### Searching crystals that contain indium for a target minimum direct gap

Search over 14 crystals that contain indium. Target minimum direct gap: 1.57 eV within 0.07 eV. Each candidate is a separate MVS calculation in VASP 6.6.1. Geometry relaxation was done separately, using r2SCAN. Already available for all candidates: the mean atomic mass.

| candidate | mean atomic mass (u) |
|---|---|
| Al2GaIn2P5 (R3m) | 50.82 |
| In5Sb3As2 (Imm2) | 108.92 |
| Al2GaIn2Sb5 (R3m) | 96.21 |
| Al2GaIn2N5 (R3m) | 42.34 |
| ZnInAsSe (R3m) | 83.52 |
| LuInN2 (I4_1/amd) | 79.45 |
| Be2InCuS4 (I-42m) | 40.58 |
| AlInO3 (R3c) | 37.96 |
| Al2GaIn2As5 (R3m) | 72.79 |
| ScInN2 (I4_1/amd) | 46.95 |
| AlInP2 (Pmn2_1) | 50.94 |
| Al2InAsP2 (P3m1) | 50.94 |
| In5AsP4 (Imm2) | 77.29 |
| GaInAg2S4 (I-42m) | 66.07 |

Among crystals that contain indium, a higher mean atomic mass mostly goes with a smaller minimum direct gap. This is known from earlier results. The search uses it to pick candidates. Starting candidate: In5AsP4, with 1.71 eV. Too high. So the next pick has a higher mean atomic mass. ZnInAsSe, with 83.52 u, gives 1.52 eV. The target was 1.57 eV. This crystal meets it. No further candidates are needed.